Goal: find which of 8 crystals that contain tin has an effective electron mass of 0.603 mₑ, within 0.020 mₑ. We calculate the effective electron mass one candidate at a time with PBEsol+D3(BJ) in GPAW. All geometries had been relaxed with PBE before this step. Below is the band gap per candidate, as found in earlier calculations.

```
candidate  structure  band gap (eV)
Ge2SnO6         C222          2.293
SnSiO4            C2          2.885
SiGeSn2O8         Pm          1.133
SnC2O6          C222          1.955
Na4SnS4      P-42_1c          1.968
LiLaSn2O6      Fm-3m          1.331
SiSn2CO8          C2          2.377
Mg4SnPbO8      F-43m          0.927
```

For crystals that contain tin, past results show band gap and effective electron mass mostly rising together: a larger band gap, a larger effective electron mass. That steers the search.

1. Starting with Mg4SnPbO8: 0.168 mₑ.
2. Too low, so we chose SnC2O6, with a larger band gap of 1.955 eV. It gives 0.590 mₑ.

That matches 0.603 mₑ within the tolerance, so this is our crystal.